Finding the strain along [111] under uniaxial stress that gives SrTiO3 (cubic perovskite) a wanted density

At which strain along [111] under uniaxial stress does the density of SrTiO3 (cubic perovskite) reach 5.089 g/cm³, within 0.006 g/cm³? We answer this with PBEsol calculations in SIESTA. Only the settings -1.2, 0, +1.2 and +2.4 % are available for runs.

Start with 0 %: the result is 5.137 g/cm³.

Because stretching a crystal usually lowers its density, a value that is too high points to +1.2 %. That run gives 5.104 g/cm³.

The result moved toward the target but did not reach it. Going further, to +2.4 %, gives 5.072 g/cm³.

Here the search ends without a match. The results for +1.2 % and +2.4 % bracket 5.089 g/cm³, but neither is close enough. The best available is +1.2 %, giving 5.104 g/cm³. Straight-line interpolation puts the target at about +1.8 %.

The following table summarises each run in the order of calculation.

| strain (%) | density (g/cm³) |
|---|---|
| 0 | 5.137 |
| 1.2 | 5.104 |
| 2.4 | 5.072 |